# Finding the biaxial strain in the (001) plane that gives MgCdSn2P4 (I-4) a chosen volume per atom

The aim here is to find the biaxial strain in the (001) plane at which the volume per atom of MgCdSn2P4 (I-4) comes to 25.440 Å³, within 0.030 Å³. Each step is a PBEsol calculation run in VASP. Since calculations could be done at 0, +1, +2 and +3 % only, the question must be answered among these values.

At 0 %, the starting point, the result is 24.938 Å³. With the value too low, the relevant fact is that stretching a crystal usually gives it more volume. Accordingly the next run uses +1 %, giving 25.127 Å³. From a straight line through the two latest points, the target should lie at roughly +2.7 %. A run at +3 %, the nearest setting to this, yields 25.456 Å³. We have thus reached 25.440 Å³ within the tolerance, and the search finishes here.